Our aim is to find the strain along [100] under uniaxial stress at which Cs2AgBiBr6 (P4/mmm) has a density of 4.823 g/cm³, within 0.006 g/cm³. To this end we carry out a series of PBEsol calculations in VASP. The only settings at which we can run the calculation are 0, +1.5, +3 and +4.5 %.

The search opens with a run at 0 %, which gives 4.896 g/cm³.

So far the result is too high. Physics tells us that stretching a crystal usually lowers its density, and following that hint we move to +3 %, where the value comes out at 4.819 g/cm³. The result therefore lies close enough to the target of 4.823 g/cm³, and we stop after two runs.